Tuning the minimum direct gap of MgCd2Se3 (P3m1) by strain along [1-100] under uniaxial stress

The strain along [1-100] under uniaxial stress at which MgCd2Se3 (P3m1) has a minimum direct gap of 3.02 eV (tolerance 0.01 eV) is determined from a series of r2SCAN0 calculations with VASP 6.6.1. All structures had been relaxed with PBEsol before these calculations. Calculations are available only at 0, +1.5, +3 and +4.5 %.

At +4.5 %, the calculation yields 2.84 eV. Run 1 was placed at a boundary setting and returned a value below the target. All remaining candidates lie on one side of it. The next run, at +1.5 %, returned 2.96 eV. The straight line through the previous two results meets the target at roughly 0.0 %, so the next run is at 0 %, the closest setting available. It gives 3.01 eV. This is within the tolerance of the target, and the search ends.